### Search among crystals of space group C2 for a target density

Which of 9 crystals of space group C2 has a density of 4.6 g/cm³, within 0.2 g/cm³? The density is calculated with PBE in VASP, one candidate at a time.

Known values of mean atomic mass for all candidates are as follows.

| candidate | mean atomic mass (u) |
|---|---|
| B3BiO6 | 33.7 |
| ScTaGa2Si2 | 70.3 |
| SiGeO4 | 27.5 |
| RbKBi2O4 | 75.8 |
| Ge3Pb2C5 | 69.2 |
| Ga6Sb2AsP3 | 69.1 |
| ZnAl2P2I2 | 62.2 |
| K2Hg3Ge2Te8 | 123.1 |
| Sc3B5N8 | 18.8 |

In earlier results for crystals of space group C2, crystals with a higher mean atomic mass mostly show a higher density, and the candidates are chosen accordingly. For the first candidate, Sc3B5N8, the result is 3.0 g/cm³. B3BiO6 follows, as its mean atomic mass of 33.7 u is higher and the last result was too low. The result is 4.5 g/cm³. With the target of 4.6 g/cm³ met within the tolerance, this crystal is the one that was looked for.